For V2RuMo (Heusler), which pressure gives a density of 8.86 g/cm³, to within 0.01 g/cm³? Calculations with MACE-MPA-0, run in MACE, will tell us. The runs are restricted to 0, 1.5, 3, 4.5 and 6 GPa, and no other settings can be used.

We start at 0 GPa, which gives 8.82 g/cm³. The current value is too low, and pressure raises the density. This points towards 3 GPa, where the result is 8.91 g/cm³.

A linear estimate from the last two runs puts the target at about 1.3 GPa. The nearest setting we can use is 1.5 GPa, giving 8.86 g/cm³. That is within the tolerance, so the search finishes after three runs.